**Search over thickness of a film with (11-20) faces for a target ionisation energy in ZnS (P6_3mc)**

Our aim was to locate the thickness of a film with (11-20) faces at which ZnS (P6_3mc) has an ionisation energy of 6.209 eV, allowing a deviation of 0.004 eV, and we did this through a series of LDA calculations in CP2K 2026.2. Structural relaxation had already been carried out with PBEsol before these values were calculated. The set of settings we were able to run comprises 3.8, 5.7, 7.6 and 9.5 Å and nothing else.

A first run at 9.5 Å yielded 6.155 eV. Since the first result was too low and had come from a setting at the edge of the range, every remaining candidate lay on a single side of it. The search moved to 5.7 Å, and this run gave 6.221 eV. The runs at 5.7 Å and 9.5 Å enclose the target, and a run at 7.6 Å, between the two, gave 6.207 eV. This lies within the tolerance, so the search ended here after three runs.